# Matching a chosen effective hole mass within crystals that contain aluminium

Which of 9 crystals that contain aluminium has an effective hole mass of 0.244 mₑ, to within 0.010 mₑ? The effective hole mass is calculated with PBE+D3(BJ) in VASP 6.6.1, one candidate at a time.

From earlier calculations, the candidates have the following values of band gap.

```
candidate       structure  band gap (eV)
Al2Ga4Se3S3            Cm          1.352
AlGaIn2TeSe3           Cm          0.642
Al4SbAs2P            Amm2          0.687
Al2Ga2In4Se5S3         Pm          0.899
Al8Se7S                Cm          1.206
AlPSe4               I222          1.019
Al6Sb3As2P             Cm          0.464
Li3AlGa2S6             C2          1.696
Al2SbAs            Pca2_1          1.282
```

Earlier results for crystals that contain aluminium show that those with a larger band gap mostly have a larger effective hole mass. This guides the choice here, though the rule is drawn from crystals that contain aluminium only.

1. Al2Ga4Se3S3 is calculated first and gives 0.394 mₑ.
2. That is too high, so next comes a crystal with a smaller band gap: Al8Se7S, at 1.206 eV. It gives 0.445 mₑ.
3. This breaks the rule of thumb, as Al8Se7S lies further from the target. Band gap is not everything, so the search carries on. Since the value is too high, Al2Ga2In4Se5S3 is chosen for its smaller band gap of 0.899 eV. Its result is 0.274 mₑ.
4. Since the value is too high, Al4SbAs2P is chosen for its smaller band gap of 0.687 eV. Its result is 0.240 mₑ.

This crystal is the one sought. The search is complete after four runs.